Which biaxial strain in the (0001) plane gives TiMn2 (P6_3/mmc) the right volume per atom

Here we're looking for the biaxial strain in the (0001) plane that gives TiMn2 (P6_3/mmc) a volume per atom of 12.514 Å³, within 0.030 Å³. The calculations are done with PBE in GPAW. The runs are limited to -2, -1, 0, +1 and +2 %, with nothing in between.

First try: 0 %, which gives 12.659 Å³. We know that stretching a crystal usually gives it more volume. With the current value too high, the sensible next step is -1 %, and that gives 12.523 Å³. That lands inside the tolerance around the target of 12.514 Å³, so we stop.